Selecting from crystals that contain rubidium on the basis of maximum zone-centre phonon frequency without LO shift

Which of 9 crystals that contain rubidium has a maximum zone-centre phonon frequency without LO shift of 677.2 cm⁻¹, within 20.0 cm⁻¹? The maximum zone-centre phonon frequency without LO shift is calculated with PBE in the unnamed code for one candidate at a time. The table below summarises the volume per atom of the candidates, known from earlier calculations.

| candidate | volume per atom (Å³) |
|---|---|
| Rb2SiF6 (Fm-3m) | 17.90 |
| Rb3Na2Br5 (I4/mmm) | 37.74 |
| RbNiCl3 (P6_3/mmc) | 26.18 |
| RbHg2AsSe (I-4m2) | 35.65 |
| RbBiO2 (C2/c) | 22.92 |
| Rb2TiCl6 (Fm-3m) | 30.00 |
| Rb2ZrCl6 (Fm-3m) | 31.84 |
| RbLiTa2O6 (R32) | 12.78 |
| Rb2HfCl6 (Fm-3m) | 31.67 |

Among crystals that contain rubidium, a larger volume per atom has mostly gone with a lower maximum zone-centre phonon frequency without LO shift in earlier results, and this guides the search.

First comes RbBiO2, with a maximum zone-centre phonon frequency without LO shift of 525.3 cm⁻¹. Next, because the value is too low, comes Rb2SiF6, whose volume per atom of 17.90 Å³ is smaller. Its result is 685.7 cm⁻¹. The crystal thus meets the target within the tolerance, and the search ended.